Goal: find among 13 platinum-doped crystals a crystal whose change in volume per atom is 1.375 %, within 0.090 %. Each candidate was calculated separately with PBEsol in VASP 6.6.1.

Earlier calculations had given the distance to the site's neighbours for every candidate, as shown in the following table.

| candidate | crystal structure | defect | mean distance to neighbours (Å) |
|---|---|---|---|
| Na2SO4 | Fddd | Pt-doped, cell of 28 atoms | 2.53 |
| HfCo2 | cubic Laves | Pt-doped, cell of 24 atoms | 2.49 |
| Al4Ni3Cu | P4/mmm | Pt-doped, cell of 32 atoms | 2.58 |
| AuPd | R-3m | Pt-doped, +1% biaxial strain in the (0001) plane, cell of 32 atoms | 2.82 |
| MgCr2O4 | I4_1/amd | Pt-doped, cell of 28 atoms | 2.11 |
| BaPd2As2 | I4/mmm | Pt-doped, cell of 25 atoms | 2.53 |
| AgAuPd2 | P2/m | Pt-doped, cell of 32 atoms | 2.80 |
| AlCo | WC type | Pt-doped, cell of 36 atoms | 2.64 |
| Ti2Ni | antifluorite | Pt-doped, cell of 24 atoms | 2.60 |
| Hf2CoAuSn2 | R3m | Pt-doped, cell of 24 atoms | 2.72 |
| Fe2Ni | CdI2 type | Pt-doped, cell of 27 atoms | 2.50 |
| ZrIr2MoSi2 | Pmn2_1 | Pt-doped, cell of 24 atoms | 2.46 |
| In2Ni | I4/mcm | Pt-doped, cell of 24 atoms | 2.77 |

We used a trend from earlier results for platinum-doped crystals: those with a larger distance to the site's neighbours mostly have a smaller change in volume per atom.

A first calculation for Pt-doped Fe2Ni gave 2.002 %. This was too high, so a crystal with a larger distance to the site's neighbours came next: Pt-doped AlCo, whose distance to the site's neighbours is 2.64 Å. It gave 1.362 %. That matched the target of 1.375 %, and no further crystals were checked.